Using UPET with PET-MAD-S 1.6+D3(BJ), we search for the strain along [100] under uniaxial stress giving As4TeSeS4 (Imm2) a volume per atom of 28.0 Å³, within 0.1 Å³. Any run has to use one of -3, -1.5, 0, +1.5 and +3 %.

First, at +1.5 %: 28.4 Å³. The value so far is too high. Since stretching a crystal usually gives it more volume, the next run uses 0 %, which gives 28.0 Å³. The target of 28.0 Å³ is thus met within the tolerance after two runs.